# A search of lead-doped crystals by maximum gap near the Fermi level

I used r2SCAN+rVV10 in the unnamed code to find which of 15 lead-doped crystals reaches a maximum gap near the Fermi level of 2.8 eV. The tolerance was 0.1 eV, and each run covered one candidate.

Earlier calculations give the distance to the site's neighbours of each candidate. Here they are:

| candidate | crystal structure | defect | mean distance to neighbours (Å) |
|---|---|---|---|
| YAlO3 | Pnma | Pb-doped, cell of 40 atoms | 2.2123 |
| BaCu2O2 | I4_1/amd | Pb-doped, cell of 30 atoms | 2.4301 |
| Sb2TeSe2 | R3m | Pb-doped, cell of 35 atoms | 3.0455 |
| GaCuSiO4 | Cc | Pb-doped, cell of 42 atoms | 2.3623 |
| BaCuSi2P3 | P2_1/m | Pb-doped, cell of 28 atoms | 2.6253 |
| Ba2SnO4 | I4/mmm | Pb-doped, cell of 35 atoms | 2.1511 |
| BN | P6_3/mmc | Pb-doped, cell of 48 atoms | 2.2270 |
| K2Al2Sb2O7 | P-3m1 | Pb-doped, cell of 26 atoms | 2.0848 |
| InS | Pnnm | Pb-doped, cell of 32 atoms | 2.7944 |
| GaCuS2 | I-42d | Pb-doped, cell of 32 atoms | 2.7443 |
| Cu2ZnSnSe4 | I-42m | Pb-doped, cell of 40 atoms | 2.6985 |
| Cu2ZnSnS4 | I-42m | Pb-doped, cell of 40 atoms | 2.7744 |
| ZnTe | wurtzite | Pb-doped, cell of 36 atoms | 3.0365 |
| ScVO4 | I4_1/a | Pb-doped, cell of 24 atoms | 2.0522 |
| Ga2InP3 | I-4m2 | Pb-doped, cell of 30 atoms | 2.6700 |

For lead-doped crystals, earlier results link the two properties in opposite directions. Those with a larger distance to the site's neighbours mostly have a smaller maximum gap near the Fermi level. I picked candidates on that basis.

1. I started with Pb-doped ZnTe, which gives 1.3 eV.
2. The result is below the target. I moved to a crystal with a smaller distance to the site's neighbours, Pb-doped BaCuSi2P3 with 2.6253 Å. It comes out at 0.6 eV.
3. Pb-doped BaCuSi2P3 took the result further from the target. That shows the distance to the site's neighbours is only a rough guide. Since the result is too low, I chose a crystal with a smaller distance to the site's neighbours next, namely Pb-doped K2Al2Sb2O7 (2.0848 Å), and it gives 3.0 eV.
4. Joining the last two results with a straight line, the target falls at a distance to the site's neighbours of about 2.1298 Å. Of the remaining crystals, Pb-doped Ba2SnO4 is closest, at 2.1511 Å. It gives 2.9 eV.

This is the one. The search among the crystals stops here.